**Finding one of the crystals of four elements with the wanted volume per atom**

We have been working through 15 crystals of four elements to find one with a volume per atom of 15.6 Å³, within 0.2 Å³, by calculating the volume per atom of each candidate in turn with PBE+U in VASP.

The following table lists the candidates together with their mean atomic mass, known in advance.

```
candidate             mean atomic mass (u)
LiNiMo2O8 (C2/c)                        32
Eu2GaOs5Si8 (I4/mmm)                    97
BaLuMn4O7 (Cc)                          50
ScNbVO6 (P-1)                           32
SrMnSi3O9 (P-6c2)                       26
RbVMo2O8 (C2/m)                         38
MnAg2O2F (P-3m1)                        54
V2Mn2InO10 (C2/m)                       32
Gd2Al2Fe12Co3 (R-3m)                    64
La3V5SnO14 (C2)                         44
RbMnAs3O9 (P-6c2)                       36
GdTiClO3 (C2/m)                         48
Na4MnFe3O8 (P2/m)                       28
Na2MgMnF7 (Imma)                        23
BaNb2Mn2O9 (Cmc2_1)                     41
```

Among crystals of four elements, a higher mean atomic mass has generally gone together with a larger volume per atom in earlier results, so the search was steered accordingly. Our starting point was MnAg2O2F, for which the calculation gave 12.9 Å³. That was lower than wanted, so the search continued with Gd2Al2Fe12Co3, which has a higher mean atomic mass at 64 u. Its result was 13.6 Å³. A straight line through the last two results puts the target at a mean atomic mass of about 93 u. Of the remaining candidates, Eu2GaOs5Si8 comes nearest with 97 u, and it gave 15.6 Å³. The search therefore stopped with this crystal as the one being looked for.